### Choosing the pressure for a wanted change in volume per atom of AlN (wurtzite)

Target: a change in volume per atom of -1.84 % for AlN (wurtzite), within 0.10 %. The pressure is varied in optB88-vdW runs with SIESTA. Runs are possible only at 1.5, 3, 4.5 and 6 GPa.

The first run, at 3 GPa, gives -1.50 %.

Too high. One run gives no direction, so the second is at 1.5 GPa, giving -0.77 %.

The last step moved away from the target, so the search turns to 6 GPa, on the other side. It gives -2.91 %.

The target lies between the results at 3 GPa and 6 GPa, so the next run is at 4.5 GPa, between them: -2.21 %.

The target of -1.84 % falls between the results for 3 GPa and 4.5 GPa, and neither is close enough. The best available is 3 GPa, with -1.50 %. Interpolating linearly between the two gives about 3.7 GPa.